At what biaxial strain in its plane does the band gap of CdPbO2 (single layer) come to 1.556 eV, within 0.007 eV? To answer this, we ran calculations with MS2 in VASP 6.6.1 at a sequence of settings. Before these calculations, the crystal structures had been relaxed with PBEsol. Only the settings -2, -1, 0, +1 and +2 % were available for runs, and no values between them have been computed.

The first run, at 0 %, gave 1.536 eV. As the value fell short of the target and one point could not show the way, we added a run at -2 %, which returned 1.454 eV.

The last step went the wrong way, so we moved to the other side, to +1 %, which gave 1.561 eV. The result matches the target of 1.556 eV within the tolerance, and with three runs made the search was finished.